Share of Co replaced by Ir as a means of setting the net spin moment per atom of Co9CuAg2 (Pm)

Using the unnamed code with PBEsol, we determine the share of Co replaced by Ir at which the net spin moment per atom of Co9CuAg2 (Pm) comes to 1.093 μB, allowing a tolerance of 0.040 μB. Runs are limited to 0, 11.1, 66.7 and 77.8 %, and no intermediate settings are available.

Starting at 77.8 %, we obtain 0.337 μB. A value that is too low at the outermost setting leaves only one direction for the search. The next run therefore used 66.7 %, and the value obtained was 0.408 μB. This step went the right way without reaching the target. Continuing in the same direction to 0 % gives 1.197 μB. A straight line through the last two runs reaches the target at about 9 %. The nearest available setting is 11.1 %, which gives 1.100 μB. This lies within the tolerance, and the search is complete after four runs in total.